At which biaxial strain in the (0001) plane does the mean nearest-neighbour distance of HfS2 (CdI2 type) reach 2.5101 Å, to within 0.0010 Å? Calculations with LDA in SIESTA answer this. Runs are possible only at -2, -1, 0, +1 and +2 %.

Starting at -1 %, the value comes out at 2.5032 Å. The value so far is too low. Since stretching a crystal usually moves its atoms apart, the next setting is +1 %, on the side this points to. It gives 2.5176 Å. The last two runs, joined by a straight line, point to about 0.0 %. The run is made at 0 %, the nearest setting, and gives 2.5103 Å. That is within the tolerance, so the search ends here.